**Finding a crystal with a specified formation energy among crystals that contain vanadium**

This search looks for a formation energy of -2.7601 eV/atom, within 0.1000 eV/atom, among 13 crystals that contain vanadium. Each candidate is calculated in turn with r2SCAN in VASP. Each candidate is listed with its known mean atomic mass.

```
candidate,structure,mean atomic mass (u)
VCu3S4,P-43m,46
TaNb2VO10,Amm2,41
VMn,CsCl type,53
Ti3VC2N2,R3m,31
Ti2VWSe8,Cmm2,80
V4GeSn3,Cm,79
V3Bi2,R-3m,114
TiVC2,P4/mmm,31
V4AsPC2,P-6m2,42
Nb2VSbO10,Pm,37
TaV3B4,P-1,47
ZrHfV4,F-43m,79
Li2VO2F,C2/m,19
```

In earlier results for crystals that contain vanadium, a higher mean atomic mass usually accompanies a higher formation energy. Candidates are chosen with this in mind.

The search begins with V4GeSn3. Its formation energy is 0.3204 eV/atom. Since the value is above the target, we try Li2VO2F, with a lower mean atomic mass of 19 u. This gives -2.7154 eV/atom. The target, -2.7601 eV/atom, is thus met by this crystal. In total the search took two runs.